**Strain along [0001] under uniaxial stress and the band gap of BN (P6_3/mmc)**

For BN (P6_3/mmc), the strain along [0001] under uniaxial stress is varied until the band gap reaches 6.571 eV, within 0.010 eV. Each value comes from GLLB-SC in GPAW 26.7.0. Structures come from an earlier relaxation with r2SCAN+rVV10. Settings available for runs: 0, +1, +2 and +3 %. Intermediate values are not covered.

The first run, at +2 %, gives 6.504 eV.

The result lies below the target. To find the direction, a second run at +3 % follows, giving 6.566 eV.

This is within the tolerance, so the search ends.